# Screening crystals with the rock-salt structure by effective hole mass

Task: among 9 crystals with the rock-salt structure, find one with an effective hole mass of 3.384 mₑ, within 0.030 mₑ. Each candidate is calculated separately with GLLB-SC in GPAW. Structures were not relaxed with the method used here but earlier, with PBE. Earlier calculations give the band gap of each candidate, listed in the table below.

| candidate | band gap (eV) |
|---|---|
| RbF | 11.257 |
| MgTe | 1.803 |
| PbSe | 1.102 |
| MgO | 7.920 |
| AgCl | 2.423 |
| CaO | 7.331 |
| MgS | 5.369 |
| AgBr | 1.867 |
| MgSe | 3.927 |

Earlier results for crystals with the rock-salt structure show that those with a larger band gap mostly have a larger effective hole mass, and this guides the choice.

1. First, MgS is calculated, giving 0.581 mₑ.
2. Too low. A larger band gap is needed, so RbF (11.257 eV) is next, giving 3.400 mₑ.

Here the search ends, since this is the crystal we wanted.